For ZnSe (zinc blende), the isotropic strain was sought at which the width of the top valence band equalled 2.93 eV to within 0.02 eV. The runs used r2SCAN in the unnamed plane-wave code. Runs were possible only at the following settings: -3, -2.5, -2, -1.5, -1, -0.5 and 0 %.

Starting at 0 %, the calculated value was 2.71 eV.

A value that was too low came from the first run, which had used the setting at the end of the range. The search therefore continued with -1.5 % on the only side left, and this run gave 2.93 eV. This value was accepted as within the tolerance, which ended the search.